Which of 11 crystals that contain oxygen has an elastic constant C11 of 176.62 GPa, to within 5.00 GPa, is determined by calculating one candidate after another with PBE+D3 in CP2K 2026.2. The volume per atom of each candidate, known from earlier calculations, is listed in the following table.

| candidate | structure | volume per atom (Å³) |
|---|---|---|
| BaO | rock salt | 21.537 |
| LuBiO3 | P3m1 | 14.411 |
| BaCa3O | Pm-3m | 29.921 |
| CdO | rock salt | 13.579 |
| Ba2O3 | I4_1md | 19.648 |
| LaLuO3 | P3m1 | 14.659 |
| CaO | rock salt | 13.819 |
| ZnO | wurtzite | 12.313 |
| Ge2CO2 | I-4m2 | 12.373 |
| SrO | rock salt | 17.247 |
| Ca3PbO | Pm-3m | 22.640 |

For crystals that contain oxygen, a larger volume per atom has been found in earlier results to go mostly with a lower elastic constant C11, and the selection was guided accordingly. The search is started with Ca3PbO, which gives 108.82 GPa. A crystal with a smaller volume per atom is required because the result lies below the target. Ba2O3, with a volume per atom of 19.648 Å³, is calculated next and gives 92.29 GPa. The rule of thumb is not followed by Ba2O3, whose result moved away from the target. Factors other than the volume per atom therefore play a role, and the search is continued. With the result below the target, CdO is selected next for its smaller volume per atom of 13.579 Å³. This yields 184.34 GPa. A straight line through the last two results places the target at a volume per atom of about 14.088 Å³. Of the remaining candidates, CaO (13.819 Å³) comes closest and gives 221.84 GPa. Against the expected tendency, CaO gives a value further from the target, so the volume per atom cannot be the sole criterion. Further calculations are performed. As the value exceeds the target, a candidate with a larger volume per atom is chosen, namely SrO (17.247 Å³), which yields 178.26 GPa. As this value lies within the tolerance of the target, the search among the crystals was concluded with this candidate.